The question addressed here is the biaxial strain in the (001) plane needed for the mean nearest-neighbour distance of GaIn2Cu3Se6 (P-4m2) to reach 2.4262 Å within 0.0006 Å. It is answered by PBEsol calculations run in VASP 6.6.1. Calculations are available only at -1, -0.5, 0, +0.5 and +1 %.

A first calculation at 0 % yields 2.4318 Å. So far the value is too high. It is known that stretching a crystal usually moves its atoms apart. The next run accordingly used -0.5 % and obtained 2.4289 Å. A straight line through the previous two results crosses the target at about -0.97 %. Taking the nearest available setting, -1 %, yields 2.4260 Å. This meets the target 2.4262 Å within the tolerance, and no further run is needed.

All runs described in this section are collected in the following table, in the order in which they were performed.

```
strain (%)  mean nearest-neighbour distance (Å)
0                                        2.4318
-0.5                                     2.4289
-1                                       2.4260
```